**Finding the thickness of a film with (110) faces that gives AlAs (zinc blende) a chosen minimum direct gap**

The question is which thickness of a film with (110) faces brings the minimum direct gap of AlAs (zinc blende) to 0.8 eV, within 0.1 eV. Runs with SCAN in GPAW 26.7.0 are used to find it. The geometries used here come from an earlier relaxation with PBE. The available runs cover the settings 6.1, 10.1, 14.2 and 18.2 Å. No other setting can be run.

The search begins at 14.2 Å, which gives 1.7 eV. The value exceeds the target. A second setting, 10.1 Å, is tried to see how the result responds. It gives 1.6 eV. The target has not yet been reached in this direction. Continuing to 6.1 Å gives 0.8 eV. This result lies within the tolerance, so the search ends here.

All runs are collected in the following table. They appear in the order in which they were carried out.

| thickness (Å) | minimum direct gap (eV) |
|---|---|
| 14.2 | 1.7 |
| 10.1 | 1.6 |
| 6.1 | 0.8 |